**Selection of crystals that contain molybdenum by longitudinal speed of sound**

Among 12 crystals that contain molybdenum, one with a longitudinal speed of sound of 4.8 km/s, within 0.1 km/s, was sought. Candidates were calculated one after another with PBEsol, using VASP 6.6.1. Earlier calculations had given the volume per atom for each candidate, listed in the table below.

```
candidate          volume per atom (Å³)
Al2RhMo (P4/mmm)                   14.0
TaMoC2 (P-3m1)                     10.9
ZrNb2MoN4 (P-3m1)                  10.8
TaMoN (R3m)                        12.5
Ta2MoN3 (P-6m2)                    10.4
AlRu2Mo3 (P4/mmm)                  14.5
Ta2WMo (Immm)                      16.4
Ta2Mo (I4/mmm)                     16.8
VMo (CsCl type)                    14.0
MoN (wurtzite)                     11.6
WMo (Cmmm)                         15.5
MoPbO4 (I4_1/a)                    14.7
```

For crystals that contain molybdenum, earlier results indicated that the longitudinal speed of sound was mostly lower where the volume per atom was larger. This rule guided the search.

The calculation for TaMoN, the starting candidate, gave 5.7 km/s. Too high. The search moved to a larger volume per atom and chose Al2RhMo, at 14.0 Å³, which gave 6.6 km/s. The result for Al2RhMo moved away from the target, against the rule of thumb, so the volume per atom was not all that counted. A candidate with a larger volume per atom was needed because the result was too high. Ta2Mo, with 16.8 Å³, gave 4.5 km/s. Drawing a straight line through the previous two results pointed to a volume per atom of about 16.4 Å³. Among those left, Ta2WMo (16.4 Å³) was closest. Its result was 4.8 km/s. The crystal therefore met the requirement, and the search stopped here.